We want to find the strain along [110] under uniaxial stress at which Cr2Al (I4/mmm) has a density of 5.790 g/cm³, to within 0.004 g/cm³, using PBE calculations in VASP 6.6.1. Calculations are available only at the following settings: -1, 0, +1 and +2 %.

The search opens with a run at 0 %, which gives 5.765 g/cm³. The value so far is too low. Since stretching a crystal usually lowers its density, the next setting to try is -1 %, which gives 5.792 g/cm³.

That is close enough to the target of 5.790 g/cm³, and the search stops. An interpolation between the runs places the exact value of 5.790 g/cm³ at roughly -0.93 %.